The question addressed here is which thickness of a film with (100) faces gives GeO2 (rutile) a minimum direct gap of 2.46 eV, to within 0.04 eV. Runs are carried out with PBE in GPAW. Each structure had already been relaxed with PBEsol, and these calculations were performed on the resulting geometries. Calculations can be run only at the following settings: 4.4, 6.6, 8.9 and 11.1 Å.

At 8.9 Å, the starting point, the result is 2.22 eV.

This is below the target, and a single run does not show which way to move, so a second run is made at 6.6 Å. It gives 2.44 eV. This falls within tolerance, so the search is complete after two runs.